Screening films that contain titanium for a target density of states near the Fermi level

There are 10 films that contain titanium. We need one with a density of states near the Fermi level of 0.21 states/eV per atom within 0.04 states/eV per atom. Each candidate is run separately with PBE in GPAW.

From earlier calculations, the mean nearest-neighbour distance of every candidate is known. It is listed below.

```
candidate        crystal structure                     film  mean nearest-neighbour distance (Å)
Ti4Ta2Ni3(111)                   –  10 Å, Ta at the surface                                2.511
HfTi2TaSi4(010)                  –  10 Å, Ta at the surface                                2.505
TiCoSi(100)                   Pnma                   12.2 Å                                2.357
TiMoSi2Ge2(100)                 C2                    8.4 Å                                2.561
Ti2SiSn(100)                Pmn2_1                    5.7 Å                                2.651
TiTaB2(10-10)                 R-3m                    4.7 Å                                2.200
ZrTiC2(001)                      –   9 Å, Zr at the surface                                2.156
Ti2ZnSi(110)                  Pmmm                    4.5 Å                                2.638
Ti2Ag(001)                       –  12 Å, Ag at the surface                                2.876
Ti2Nb(111)                       –  14 Å, Nb at the surface                                2.876
```

In earlier results for films that contain titanium, mean nearest-neighbour distance and density of states near the Fermi level mostly rise together. A larger mean nearest-neighbour distance points to a higher density of states near the Fermi level. The next candidate is picked on that basis. First candidate: Ti4Ta2Ni3(111). Its density of states near the Fermi level is 1.62 states/eV per atom. Too high. We choose ZrTiC2(001), with a smaller mean nearest-neighbour distance of 2.156 Å. It gives 0.21 states/eV per atom. The target was 0.21 states/eV per atom. This crystal meets it, so the search stops.